**Tuning the Debye temperature of AlAgS2 (P3m1) by strain along [0001] under uniaxial stress**

The aim is to find the strain along [0001] under uniaxial stress that brings the Debye temperature of AlAgS2 (P3m1) to 354 K, to within 1 K. Calculations use PBEsol in Quantum ESPRESSO 7.5. Any run has to use one of -0.75, 0, +0.75 and +1.5 %.

The first run, at +0.75 %, gives 359 K. The value is above the target. With only one point, the direction is unclear, so we try +1.5 % and get 361 K. The linear estimate from the last two runs is about -1.12 %. At -0.75 %, the nearest setting available, the result is 347 K. The results at -0.75 % and +0.75 % enclose the target, so 0 % comes next and yields 354 K. The target of 354 K is thus met within the tolerance after four runs.